We wanted to find the biaxial strain in the (001) plane at which the mean nearest-neighbour distance of CrMoO6 (Amm2) came to 1.6954 Å, within 0.0006 Å, and answered this with PBEsol calculations in Quantum ESPRESSO. The available settings were 0, +1.2, +2.4 and +3.6 %, and no calculations were made between or beyond them.

The first run, at 0 %, gave 1.6837 Å. At this stage the value was too low. It is known that stretching a crystal usually moves its atoms apart. The search therefore continued with +1.2 %, and the result was 1.6877 Å. Drawing a straight line through the last two results, we estimated the target at about +3.5 %. We ran at +3.6 %, the nearest available setting, and obtained 1.6956 Å. With the result inside the tolerance around the target of 1.6954 Å, the search finished after three runs.